## Screening crystals of three elements by maximum zone-centre phonon frequency without LO shift

This search goes through 15 crystals of three elements to find one with a maximum zone-centre phonon frequency without LO shift of 462 cm⁻¹ within 20 cm⁻¹. Candidates are calculated one by one using SevenNet-l3i5 in SevenNet 0.13.0. We start from the bulk modulus of each candidate, which earlier calculations provide. The table shows the values.

| candidate | structure | bulk modulus (GPa) |
|---|---|---|
| TaNb3O8 | Cmmm | 233 |
| CaAl2C2 | P-3m1 | 119 |
| TiMnO4 | Cmmm | 216 |
| MnAlNi | P6_3/mmc | 141 |
| ZrWC | P3m1 | 192 |
| YCu4Au | F-43m | 122 |
| CoNiRu2 | P2/m | 228 |
| Al2CuIr | Cmmm | 137 |
| Zn3Te2Se | P6_3mc | 47 |
| MgGeN2 | P3m1 | 136 |
| KPbF3 | cubic perovskite | 42 |
| BaYAs | I4/mmm | 50 |
| Pb7Se2S5 | C2/m | 50 |
| Fe2BiP | P-6m2 | 101 |
| Ti2MnCo | P4/mmm | 207 |

We can use a trend from earlier results here. For crystals of three elements, those with a higher bulk modulus mostly also have a higher maximum zone-centre phonon frequency without LO shift.

We start with MnAlNi, which gives 367 cm⁻¹. Since the result is too low, the next candidate should have a higher bulk modulus. We take ZrWC (192 GPa) and get 472 cm⁻¹. Its value is close enough to 462 cm⁻¹, which makes it the crystal we wanted. The search took two runs.